## Tuning the band gap of Zn3CdSeS3 (R3m) through the biaxial strain in the (0001) plane

To find the biaxial strain in the (0001) plane at which Zn3CdSeS3 (R3m) attains a band gap of 1.84 eV, within 0.02 eV, we performed a series of r2SCAN calculations with VASP 6.6.1. The structures entering the calculations were taken from an earlier relaxation with PBEsol. Since runs are possible only at 0, +1, +2 and +3 %, the answer is restricted to these values.

The first calculation, at +1 %, gives 1.96 eV.

The result lies above the target. Because one run alone does not indicate the direction of change, we carried out a second calculation at 0 %, which yields 2.07 eV.

A straight line through the last two results reaches the target at about +2.1 %. The nearest available setting is +2 %, which gives 1.85 eV.

This is close enough to the target of 1.84 eV to fall within the tolerance, which ended the search.